The aim of this search is a maximum atomic spin moment of 2.775 μB within 0.050 μB among 11 films with (100) faces that contain boron. The maximum atomic spin moment of each candidate was calculated individually with PBEsol in VASP. Each candidate's density of states near the Fermi level was already available from earlier calculations. I list them here.

```
candidate          crystal structure                     film  DOS within 0.2 eV of the Fermi level (states/eV per atom)
Zr3MnCo2B3C3(100)                  –  10 Å, Mn at the surface                                                        0.5
Ti3BSe2(100)                       –   10 Å, B at the surface                                                        0.7
MnCoB2(100)                   Pmn2_1                    9.0 Å                                                        0.5
Zr3FeCo2B3C3(100)                  –  10 Å, Fe at the surface                                                        0.6
Mn5Fe3Os2B10(100)                  –   7 Å, Os at the surface                                                        0.5
FeCoB2(100)                   Pmn2_1                    4.5 Å                                                        0.7
Fe2B(100)                     I4/mcm                    7.5 Å                                                        0.9
Co3B(100)                       Pnma                    7.6 Å                                                        1.0
MnFeB2(100)                        –   7 Å, Fe at the surface                                                        0.5
Mn2AlB2(100)                    Cmmm                    4.3 Å                                                        0.6
PrNi2B2C(100)                 I4/mmm                    7.2 Å                                                        1.5
```

I picked the next candidate using a trend seen in earlier results for films with (100) faces that contain boron, where those with a higher density of states near the Fermi level mostly have a smaller maximum atomic spin moment. For the first candidate, Zr3FeCo2B3C3(100), the calculation gives 2.002 μB. Because this is too low, I picked MnCoB2(100) next, with a lower density of states near the Fermi level (0.5 states/eV per atom). The calculation yields 2.778 μB. This crystal is therefore the one I was looking for.